At which pressure does the lattice parameter a of Ga3In2P5 (R3m) reach 3.97 Å, within 0.01 Å? Calculations with PBEsol in the unnamed plane-wave code answer this. Calculations are available only at the following settings: 0, 2, 4 and 6 GPa.

The first run, at 6 GPa, gives 3.87 Å. So far the result is too low. It is known that pressure usually shortens the lattice parameters. The search therefore continues with 2 GPa and obtains 3.93 Å. The linear estimate from the last two runs is about -0.7 GPa. We take 0 GPa, the nearest setting available, and obtain 3.97 Å. With this value inside the tolerance, no further runs are needed.